Calculations with PET-MAD-S 1.6 in UPET are used to identify which of 13 crystals of space group Cmmm that contain oxygen reaches a volume per atom of 13.70 Å³, within 0.20 Å³, by taking the candidates one at a time.

The following table gives the known mean atomic mass of each candidate.

```
candidate	mean atomic mass (u)
TiSO4	24
GeTeO4	44
ZrHfO4	56
HfTiO4	48
HfSnO4	60
W2TeO9	53
Sr4RuMoO8	48
InSbS2O2	55
Ge3SnO8	39
HfNb2Pb3O9	75
La2TaAlO7	54
TiTeO4	40
WSO	77
```

For crystals of space group Cmmm that contain oxygen, earlier results suggest that the mean atomic mass and the volume per atom tend to rise together: a higher mean atomic mass mostly comes with a larger volume per atom. This guides the choice of candidates.

The first candidate is WSO, and its volume per atom comes out as 14.39 Å³. Being above the target, the result points toward a lower mean atomic mass, so we calculate HfNb2Pb3O9 (75 u) and find 13.56 Å³. With that, the search is over, since this crystal matches the target within the tolerance after two runs.